## Adjusting the share of Mg replaced by Cd to set the volume per atom of Mg5ZnO6 (P31m)

For Mg5ZnO6 (P31m), the aim was to find the share of Mg replaced by Cd at which the volume per atom came to 14.535 Å³, to within 0.200 Å³. This was done by calculations with PBEsol, using VASP 6.6.1. Calculations could be performed at 0, 20, 60, 80 and 100 %, and at these settings alone.

A first run was made at 20 %. It gave 12.504 Å³. The value was too low. Since one run alone did not indicate the direction, a second one followed at 60 %, giving 13.891 Å³.

A straight line through the last two runs reached the target at about 79 %. The nearest available setting was 80 %, which gave 14.616 Å³. It fell within the tolerance, so the search stopped at this point.

The following table gathers all the runs in the order in which they were made.

```
share replaced (%)  volume per atom (Å³)
20                                12.504
60                                13.891
80                                14.616
```